Finding the pressure at which ZrHf2TiO8 (R3m) reaches a target minimum direct gap

Which pressure gives ZrHf2TiO8 (R3m) a minimum direct gap of 2.55 eV? We accept results within 0.01 eV. The calculations use VASP 6.6.1 with r2SCAN. The available settings are 0, 2, 4, 6 and 8 GPa. Runs at any other setting are not possible.

We start at 0 GPa. The result is 2.46 eV. The first run already sat at an end of the range and came out too low. So the search can only move in one direction. We try 4 GPa next. It gives 2.50 eV.

The linear estimate from the last two runs is about 9.0 GPa. The closest setting we can use is 8 GPa. There the result is 2.54 eV. This meets the target. The search is over after three runs.